# BiSbTe2S (single layer): setting the band gap with the biaxial strain in its plane

At what biaxial strain in its plane does the band gap of BiSbTe2S (single layer) come to 0.814 eV, within 0.007 eV? Calculations with PBE in GPAW 26.7.0 answer this. The available settings are limited to -1, -0.5, 0 and +1 %.

Our first try is at 0 %, which gives 0.778 eV. That is too low, and a single run doesn't tell us which way to go, so a second run is made at -0.5 %. It gives 0.810 eV. The result is close enough to the target, so we are done after two runs.